Which of these 11 crystals that contain zinc has a band gap of 2.14 eV, within 0.09 eV? The band gap is calculated with HSE06 in VASP 6.6.1, one candidate at a time. All geometries were relaxed with PBEsol first, and the values here were calculated on those. We already have the mean atomic mass for all candidates, as shown here:

```
candidate      structure  mean atomic mass (u)
ZnSiN2              P3m1                  30.4
Zn4CdS5            I-4m2                  53.4
Ca2ZnN2           I4/mmm                  34.7
ZnCd2SeS2           Imm2                  72.2
ZnCdSe2              R3m                  83.9
Zn2Cd4Se3S3         P3m1                  76.1
ZnWSe4                Cc                  94.2
CaZnO2              Cmmm                  34.4
Zn2CuAs2O8           P-1                  36.3
Zn2BeHgTe2Se2       Pmm2                  94.2
Mg2Zn2CdTe5           Pm                  93.0
```

For crystals that contain zinc, earlier results point to a rule: a higher mean atomic mass usually means a smaller band gap. That guides the choice of candidates.

The search begins with Zn4CdS5, at 3.07 eV. Since that is too high, we pick Zn2Cd4Se3S3, whose mean atomic mass is higher at 76.1 u. Its result is 1.81 eV. The last two results, joined by a straight line, point to a mean atomic mass near 70.2 u. Of the remaining crystals, ZnCd2SeS2 fits best (72.2 u). Its result is 2.23 eV. So this is the crystal we were looking for.